Starting from 12 crystals that contain indium, candidates were calculated one by one with SevenNet-l3i5 in SevenNet to find one with a formation energy of -1.2881 eV/atom, within 0.0300 eV/atom.

Before the search, the mean nearest-neighbour distance of each candidate was already known from earlier calculations:

\begin{tabular}{lr}
\hline
candidate & mean nearest-neighbour distance (Å) \\
\hline
YGaInN3 (I4mm) & 2.1562 \\
AlGaInP3 (Imm2) & 2.4221 \\
Ga4InP5 (Imm2) & 2.3992 \\
Ga2In2Sb3P (R3m) & 2.6218 \\
Sc3AlInN5 (I4mm) & 2.1384 \\
Al3InP2N2 (R3m) & 2.0667 \\
InPd2Ge (C222) & 2.6773 \\
Ga2In2Te3Se (Fmm2) & 2.7697 \\
AlGa2In2As2P3 (Cm) & 2.4460 \\
InNiAg2Au (R3m) & 2.7725 \\
InCuSe2 (R-3m) & 2.7045 \\
InBiO2 (P6\_3/mmc) & 2.3343 \\
\hline
\end{tabular}

In earlier results for crystals that contain indium, those with a larger mean nearest-neighbour distance mostly also had a higher formation energy, and this trend guided the search.

The first calculation, for InBiO2, gave a formation energy of -0.8690 eV/atom.

The value exceeded the target, so the search moved to a smaller mean nearest-neighbour distance, taking Sc3AlInN5 (2.1384 Å). It gave -1.2744 eV/atom.

This crystal satisfied the target within the tolerance, and no further candidates were checked.